# A search for a target change in volume per atom of CoNi2Si6 (I4/mmm) by adjusting the pressure

For CoNi2Si6 (I4/mmm), the pressure is varied until the change in volume per atom reaches −1.6 % within 0.1 %, with each run calculated by PBEsol in VASP. At settings other than 1.5, 3, 4.5 and 6 GPa, no runs could be done.

We start at 6 GPa, which gives −3.1 %.

With the first run at the limit of the range and its value too low, only the settings on the far side were left to try. 3 GPa came next and gave −1.6 %.

This is within the tolerance, so the search ended after two runs.